**Finding a match in effective electron mass among crystals of four elements**

The question is which of 14 crystals of four elements has an effective electron mass of 0.271 mₑ, within 0.030 mₑ. I calculated the effective electron mass with PBE in GPAW 26.7.0, one candidate at a time.

From earlier calculations we already know the band gap of every candidate:

\begin{tabular}{lr}
\hline
candidate & band gap (eV) \\
\hline
RbNaSn2I6 (P4/mmm) & 0.42 \\
Al3Ga2Sb2As3 (Cm) & 0.34 \\
Rb2SrCaBr6 (P2\_1/c) & 4.50 \\
Ba3MgP2O (P4/mmm) & 0.52 \\
Mg4Te2SeS (P4mm) & 0.99 \\
Sc2AlGaO6 (R3) & 4.46 \\
ZrHfPb2O6 (I4/m) & 2.17 \\
VBi2AsO8 (I-4) & 2.36 \\
HfSiSn2O8 (C2) & 3.12 \\
Hf2SnPbO6 (Amm2) & 2.33 \\
Cs4Ga3BSe12 (P1) & 1.61 \\
BaSr2AsP (P4mm) & 1.15 \\
HfTiSi8C10 (Cm) & 1.02 \\
Si2GeSn3N8 (C2) & 0.89 \\
\hline
\end{tabular}

For crystals of four elements, earlier results suggest that those with a larger band gap mostly have a larger effective electron mass too. That helps narrow down which candidate to try.

1. Starting with Al3Ga2Sb2As3, the calculated effective electron mass is 0.046 mₑ.
2. Too low. Moving to a larger band gap, the next candidate is Mg4Te2SeS (0.99 eV), which gives 0.268 mₑ.

This one meets the target of 0.271 mₑ, so the search ends here after two runs.